The aim here is to find the pressure at which CsKMgSe2 (P-4m2) has a band gap of 1.68 eV, within 0.02 eV. The band gap was calculated with PBEsol in GPAW. Only the settings 0, 1.5, 3 and 4.5 GPa are accessible in these calculations.

The search begins at 0 GPa, with a result of 1.51 eV. Because the first run was made at an extreme setting and its value came out too low, the search can move in one direction only. With 3 GPa, the result is 1.84 eV. Fitting a straight line to the last two points gives an estimate of about 1.5 GPa. The next run is at the nearest available setting, 1.5 GPa, and gives 1.69 eV. That result lies within the tolerance, so the search stops after three runs.